The question was at which pressure the density of NiCu2Pt (C2/m) would reach 12.60 g/cm³, within 0.02 g/cm³, and we answered it with PBE calculations in VASP. Only the settings 0, 1.5, 3 and 4.5 GPa are admissible for the calculations.

Our first try was at 0 GPa, which came out at 12.45 g/cm³. Since pressure raises the density, and our value was too low, we went to 3 GPa next. It came out at 12.65 g/cm³. With the target caught between the runs at 0 GPa and 3 GPa, the next step was 1.5 GPa, between them. The result was 12.56 g/cm³. We ran out of settings without a match. The neighbouring settings 1.5 GPa and 3 GPa bracketed 12.60 g/cm³, yet both results missed the tolerance. Of the two, 1.5 GPa came closest, at 12.56 g/cm³. Drawing a straight line between them put the target at roughly 2.2 GPa.